We search for the thickness of a film with (110) faces at which the electron affinity of ZnTe (zinc blende) reaches 2.903 eV within 0.020 eV, using r2SCAN calculations in VASP 6.6.1. The available settings are limited to 4.4, 8.7, 13.1 and 17.5 Å.

Our starting point is 13.1 Å, with a result of 3.264 eV.

The value exceeds the target. To find the direction, we run a second calculation at 8.7 Å, which gives 3.128 eV.

The last step went the right way but not far enough, so we continue to 4.4 Å. This gives 2.898 eV.

This satisfies the tolerance, and the search concludes.